The search described below seeks the pressure at which ScTaO4 (Cmc2_1) has a lattice parameter c of 5.061 Å, within 0.008 Å, with every run done with MACE-MPA-0 in MACE 0.3.16. Runs are available at 0, 5, 10 and 15 GPa and at no other settings, which means the setting in question can only be one of these.

At 10 GPa, the first value obtained is 5.115 Å.

It is known that pressure usually shortens the lattice parameters. With the current value too high, this pointed the search toward 15 GPa, and the run there gave 5.064 Å. This satisfies the tolerance, and the search is complete.